We look for the pressure that gives KTaS3 (R3m) a lattice parameter a of 6.7311 Å, to within 0.0090 Å, using r2SCAN in VASP. The setup allows runs at 0, 2, 4, 6 and 8 GPa and at no other settings.

At 8 GPa the calculation returns 6.6748 Å.

The current value is too low. Because pressure usually shortens the lattice parameters, the search continues with 4 GPa and gets 6.7595 Å.

From the last two runs a straight line gives roughly 5.3 GPa. We take 6 GPa as the nearest setting. Result: 6.7151 Å.

The target of 6.7311 Å lies between the results for 4 GPa and 6 GPa, which are neighbouring settings, but neither result falls within the tolerance. The closest is 6 GPa, with 6.7151 Å. A straight line between the two results reaches the target at about 5.3 GPa. The search ends without a match.